# The density of BeSe (zinc blende) as a function of strain along [110] under uniaxial stress, with a search for a target value

For BeSe (zinc blende), I want the strain along [110] under uniaxial stress that puts the density at 4.349 g/cm³, within 0.006 g/cm³. The runs use PBEsol in VASP 6.6.1. I could only run the calculations at -2.4, -1.2, 0, +1.2 and +2.4 %.

I start at +1.2 %, which gives 4.288 g/cm³. Because stretching a crystal usually lowers its density and the current value is too low, the next setting to try is 0 %. It gives 4.317 g/cm³. The last two runs, joined by a straight line, point to about −1.3 %. I take −1.2 % as the nearest setting and obtain 4.348 g/cm³. This is within the tolerance, so I stopped after three runs.